We search for the pressure that brings the mean nearest-neighbour distance of WTeS (P-6m2) to 2.5407 Å within 0.0020 Å, using LDA in VASP 6.6.1. The setup permits calculations at 0, 1.5, 3 and 6 GPa and at no other settings.

At 0 GPa, the first run yields 2.5551 Å. The current result is too high, and pressure usually brings the atoms closer together. The search therefore tries 1.5 GPa next and obtains 2.5501 Å.

The linear estimate from the last two runs puts the target near 4.3 GPa. We run the closest setting, 3 GPa, and get 2.5454 Å. We need to go further in the same direction and run 6 GPa, which returns 2.5366 Å. The search ends without a match. Settings 3 GPa and 6 GPa are neighbours and bracket the target of 2.5407 Å, yet both results fall outside the tolerance. Setting 6 GPa comes closest with 2.5366 Å. Linear interpolation between the two places the target at about 4.6 GPa.